Which of 11 crystals of space group Immm has a formation energy of -1.910 eV/atom, within 0.080 eV/atom? The formation energy is calculated one candidate at a time with PBEsol in the unnamed code.

The mean nearest-neighbour distance of each candidate is known from earlier calculations:

```
candidate  mean nearest-neighbour distance (Å)
Nb3Al                                     2.76
Sc4GaN5                                   2.19
Sn3SeS2                                   2.88
BaSrNi6O8                                 1.96
Y3Ga8                                     2.62
CoNi5Pt2                                  2.54
Ni2Mo                                     2.52
WMo3                                      2.72
VAu2                                      2.75
NaLi2F3                                   2.02
Mn5CoSi6                                  2.39
```

The choice is guided by earlier results for crystals of space group Immm. In these, the formation energy is mostly higher where the mean nearest-neighbour distance is larger.

The first candidate is Nb3Al. Its formation energy comes out at -0.101 eV/atom. The value is above the target, so we pick a smaller mean nearest-neighbour distance. Sc4GaN5 has 2.19 Å and gives -1.653 eV/atom. A straight line through the last two results puts the target at a mean nearest-neighbour distance of about 2.10 Å. Of those left, NaLi2F3 is nearest, with 2.02 Å. It gives -2.829 eV/atom. The search stopped after three runs. According to the results and the search rule, the wanted mean nearest-neighbour distance lies between 2.02 Å and 2.19 Å. No untried candidate has a mean nearest-neighbour distance in this range. The closest result was -1.653 eV/atom, for Sc4GaN5.